Our target is a phonon-limited resistivity at 300 K of 11.2 μΩ cm, with a tolerance of 0.6 μΩ cm, somewhere among 10 crystals that contain aluminium. We calculate the candidates one by one with r2SCAN in the unnamed plane-wave code.

Earlier calculations have already provided the Fermi velocity of these candidates. They are listed here.

| candidate | mean Fermi velocity (×10⁵ m/s) |
|---|---|
| AlAg (P-3m1) | 8.705 |
| AlPd (CsCl type) | 10.334 |
| Al2CuRh (Heusler) | 8.935 |
| TiAlW2 (P4/mmm) | 4.398 |
| TiAl2Rh (P4/mmm) | 4.036 |
| HfAl3 (Cu3Au type) | 8.499 |
| TaAlCuAg (P4mm) | 6.685 |
| Al2Ir (P4/mmm) | 9.724 |
| AlCu3 (I4/mmm) | 10.023 |
| TiAl (P-3m1) | 3.982 |

Earlier results for crystals that contain aluminium show that those with a higher Fermi velocity mostly have a lower phonon-limited resistivity at 300 K. This guides which candidate to try next.

First up is AlCu3, with a result of 4.5 μΩ cm. Since the value is too low, we pick HfAl3, whose Fermi velocity is lower at 8.499 ×10⁵ m/s. The calculation gives 8.2 μΩ cm. Fitting a straight line to the last two results places the target at a Fermi velocity of about 7.263 ×10⁵ m/s. TaAlCuAg, at 6.685 ×10⁵ m/s, is the closest of those left, and its result is 10.8 μΩ cm. This is the crystal the search was looking for.